# Finding the biaxial strain in the (11-20) plane at which Ir (hcp) reaches a target maximum zone-centre phonon frequency without LO shift

The maximum zone-centre phonon frequency without LO shift of Ir (hcp) is to reach 182.98 cm⁻¹, within 2.00 cm⁻¹, by a suitable choice of biaxial strain in the (11-20) plane. Calculations with r2SCAN in the unnamed code find it. Only the settings 0, +1.2, +2.4 and +3.6 % can be used for runs.

Start at +2.4 %: the result is 168.91 cm⁻¹. One run below the target fixes no direction, so a second is made at +1.2 %, giving 184.21 cm⁻¹. So the setting sought is +1.2 %, where the value is 184.21 cm⁻¹. It took two runs to reach 182.98 cm⁻¹.